Finding the biaxial strain in the (0001) plane that gives Ga2TeSe (P3m1) a desired in-plane stress

To find out which biaxial strain in the (0001) plane gives Ga2TeSe (P3m1) an in-plane stress of -1.88 GPa, within 0.20 GPa, we carry out a series of r2SCAN+D3(BJ) calculations in VASP. Calculations are available only at the following settings: -1.6, -0.8, +0.8 and +1.6 %.

Starting at -0.8 %, the result is -0.89 GPa. With the result too high, we can rely on a simple physical fact: more stretching needs more tensile stress. The setting that this suggests next is -1.6 %, and it gives -1.85 GPa. This is within the tolerance, so the search ends here after two runs.